The aim is to find the pressure that gives CdSe (zinc blende) a density of 7.06 g/cm³, to within 0.10 g/cm³. We run calculations with PBE in the unnamed plane-wave code to find it. Only the following settings are possible for the runs: -2, -1, 0, 0.9, 2.1, 4.5, 9, 15, 22.5 and 30 GPa.

The first result, at 0 GPa, is 5.34 g/cm³.

The value so far is too low. We know that pressure raises the density. So the next run used 0.9 GPa. It gave 5.45 g/cm³.

A straight line through the last two runs reaches the target at about 14.07 GPa. The nearest setting we can use is 15 GPa. It gives 6.57 g/cm³.

The last two runs give a linear estimate of about 21.17 GPa. The nearest available setting is 22.5 GPa. It gives 6.99 g/cm³.

This is within the tolerance, and the search is finished.